### Adjustment of biaxial strain in the (0001) plane to reach a set mean nearest-neighbour distance for Co2Ni3Cu2 (R3m)

The question was at which biaxial strain in the (0001) plane the mean nearest-neighbour distance of Co2Ni3Cu2 (R3m) would be 2.453 Å, with a tolerance of 0.003 Å. It was answered by runs with PBE in the unnamed plane-wave code. Only the settings -3, -2, -1 and 0 % were open to calculation.

At 0 %, the starting point, the result was 2.488 Å. The result up to this point was too high. Because stretching a crystal usually moves its atoms apart, the setting was changed to -1 %. This gave 2.476 Å. A straight line through the last two runs reached the target at about -2.9 %. The nearest available setting, -3 %, gave 2.426 Å. From the last two runs, a linear estimate placed the target at roughly -1.9 %. The nearest setting available was -2 %, which gave 2.451 Å. With this value inside the tolerance, the search was complete after four runs.